Search over strain along [100] under uniaxial stress for Hf2CoNi3Si4 (C222). Goal: density = 8.698 g/cm³ within 0.009 g/cm³. Runs: MACE-MPA-0, MACE. Runs are available only at -3, -2, -1 and 0 %.

At 0 %: 8.596 g/cm³. The result is too low, and stretching a crystal usually lowers its density. That points to -2 %, which was run next and gives 8.679 g/cm³.

Continue further, to -3 %: 8.723 g/cm³. Neither -3 % nor -2 % gives a value within tolerance, although the target of 8.698 g/cm³ lies between the two results and no setting exists between them. -2 % is nearer, at 8.679 g/cm³. Interpolated setting for the target: about -2.4 %.